In this example, the question is at which share of Nb replaced by Ta the formation energy of Nb3AlCN3 (Pmm2) reaches -0.7590 eV/atom, within 0.0020 eV/atom. To answer it, we run calculations with MACE-MPA-0 in MACE 0.3.16. Before you choose, check which settings are available. The calculations exist only for 0, 33.3, 66.7 and 100 %.

Starting at 100 %, the result is -0.8064 eV/atom. The first run already used a setting at the end of the range, and its value came out too low. That leaves only the settings on one side of it, so the next run uses 66.7 %. It gives -0.7900 eV/atom. Next, we draw a straight line through the last two points. It meets the target near 4 %, so we run at 0 %, the closest setting, and get -0.7601 eV/atom. Here the result matches the target of -0.7590 eV/atom within the tolerance, and the search ends.